# Finding the pressure for a target lattice parameter c in CaC2 (I4/mmm)

For CaC2 (I4/mmm), the pressure is varied until the lattice parameter c reaches 6.16 Å, within 0.01 Å. Each value comes from PBE in CP2K. Settings available for runs: 0, 5, 10 and 15 GPa. Intermediate values are not covered.

At 0 GPa, the calculation gives 6.39 Å. The value so far is too high. Since pressure usually shortens the lattice parameters, the next setting is 5 GPa, which gives 6.30 Å. A straight line through the two latest runs hits the target near 12.8 GPa, so the next run is at 15 GPa. It gives 6.16 Å. That is close enough to the target of 6.16 Å, and no further runs are needed.